Which pressure brings the lattice parameter a of Se (R-3m) to 3.3446 Å within 0.0100 Å? rev-vdW-DF2 runs in VASP 6.6.1 decide it. Choice of setting is restricted to 0, 2, 4 and 8 GPa.

Beginning at 0 GPa: 3.4082 Å.

So far the value is too high. It is known that pressure usually shortens the lattice parameters, so the next run uses 2 GPa and gives 3.3515 Å. This lies within tolerance. No further runs are needed.